The question was which of 12 crystals of space group R-3 that contain oxygen reaches a minimum direct gap of 5.878 eV within 0.090 eV, and we answered it by calculating one candidate at a time with HSE06 in VASP 6.6.1. We took structures that had already been relaxed with PBEsol.

The candidates and their known mean atomic mass are as follows.

| candidate | mean atomic mass (u) |
|---|---|
| LiSbO3 | 35 |
| Li8SnO6 | 18 |
| YScO3 | 36 |
| ScInO3 | 42 |
| ScGaBi2O6 | 63 |
| MgTiO3 | 24 |
| ZrMnO3 | 39 |
| Li8PbO6 | 24 |
| ScAlBi2O6 | 59 |
| ScInBi2O6 | 67 |
| MgCdC2O6 | 26 |
| La2SnPbO6 | 70 |

The choice is guided by earlier results for crystals of space group R-3 that contain oxygen, in which a higher mean atomic mass mostly came with a smaller minimum direct gap.

Starting with La2SnPbO6, we obtain 4.022 eV.

This is too low, so we turned to a crystal with a lower mean atomic mass: LiSbO3, whose mean atomic mass is 35 u, gives 4.875 eV.

As this falls short of the target, we moved to Li8SnO6, a crystal with a lower mean atomic mass (18 u), which gives 5.852 eV.

This is within the tolerance, so the crystal sought has been found after three runs.